I want to find which of 12 crystals that contain silver has an elastic constant C11 of 262.5 GPa, within 6.0 GPa. I calculate the elastic constant C11 one candidate at a time with PET-OMat-S in UPET.

The formation energy of each candidate is known from earlier calculations:

```
candidate   structure  formation energy (eV/atom)
Y2GaAg         P4/mmm                       -0.48
CrAgTe2         P-3m1                       -0.13
CoNi4AgSn2        R3m                        0.04
Co2Ag       CdI2 type                        0.29
Mg2GaAgSe4      I-42m                       -0.85
InCu2Ag         F-43m                        0.08
TiCoCuAg         P4mm                       -0.05
InNiAgPd         P3m1                        0.03
AlGaAg           R-3m                        0.01
LiAgCl2          P3m1                       -1.28
Al5CoAg2        P-3m1                       -0.10
TiGa2Ag        P4/mmm                       -0.28
```

The choice is guided by earlier results for crystals that contain silver, where a higher formation energy has mostly come with a higher elastic constant C11.

Starting with Y2GaAg, I obtain an elastic constant C11 of 75.4 GPa.

The value falls short, so the next candidate is InCu2Ag, with the higher formation energy of 0.08 eV/atom. I get 93.4 GPa.

That is too low, so I take a crystal with a higher formation energy: Co2Ag, with 0.29 eV/atom. It gives 258.6 GPa.

That matches the target of 262.5 GPa, so the search ends here after three runs.